I ask at which pressure the volume per atom of LaCl3 (P6_3/m) reaches 23.6 Å³, within 0.2 Å³, and answer this with r2SCAN calculations in VASP. Calculations were feasible at 0, 2, 4, 6 and 8 GPa and at no other setting.

I begin at 0 GPa, where I find 26.8 Å³. At this point my result was too high. It is known that pressure lowers the volume per atom, so the next setting I chose was 4 GPa, and it yielded 24.4 Å³.

Drawing a straight line through the two most recent results, I place the target at about 5.3 GPa. The calculation at 6 GPa, the closest setting available, yields 23.6 Å³. The result agrees with 23.6 Å³ within the tolerance, which concluded the search. In total I made three runs.

For completeness, I list every run in the sequence in which it was carried out.

| pressure (GPa) | volume per atom (Å³) |
|---|---|
| 0 | 26.8 |
| 4 | 24.4 |
| 6 | 23.6 |